We search 11 sheets that contain indium for an in-plane Young's modulus of 56.83 N/m, within 0.80 N/m. One candidate is calculated at a time, with PET-MAD-S 1.6 in UPET 0.3.1.

The table lists the mean nearest-neighbour distance of each candidate from earlier calculations.

| candidate | mean nearest-neighbour distance (Å) |
|---|---|
| Ga2In2TeSe3 | 2.5858 |
| AlGa2In3Se3S3 | 2.4869 |
| InTe | 2.8231 |
| GaInTeSe | 2.6408 |
| GaInTe2 | 2.6458 |
| Ga2In2Te3Se | 2.6647 |
| Al2GaIn3Se3S3 | 2.4848 |
| In2TeSe | 2.7184 |
| In2SeS | 2.5906 |
| InSe | 2.6519 |
| AlInSeS | 2.4890 |

The search relies on a rule for sheets that contain indium. From earlier results, those with a larger mean nearest-neighbour distance mostly show a lower in-plane Young's modulus.

1. First candidate: InTe. Result: 41.45 N/m.
2. Too low. We pick a candidate with a smaller mean nearest-neighbour distance, Ga2In2TeSe3 (2.5858 Å). The result is 55.72 N/m.
3. The result is below the target. Next is AlInSeS, whose mean nearest-neighbour distance is smaller, at 2.4890 Å. It gives 65.68 N/m.

The search ends without a match. Based on the results so far and the search rule, the wanted crystal should have a mean nearest-neighbour distance between 2.4890 Å and 2.5858 Å. No untried candidate has a mean nearest-neighbour distance in that range. The closest result was for Ga2In2TeSe3, with 55.72 N/m.